Goal: a lattice parameter a of 4.25 Å for Sn3Te2Se (P-3m1), within 0.01 Å, by adjusting the pressure. Calculations: r2SCAN, VASP 6.6.1. I have 0, 2, 4 and 8 GPa to choose from when setting up runs, and nothing in between.

At 2 GPa the result is 4.37 Å. The result so far is too high. Since pressure usually shortens the lattice parameters, I moved to 8 GPa, which gives 4.25 Å. This meets the target of 4.25 Å within the tolerance, and I stopped after two runs.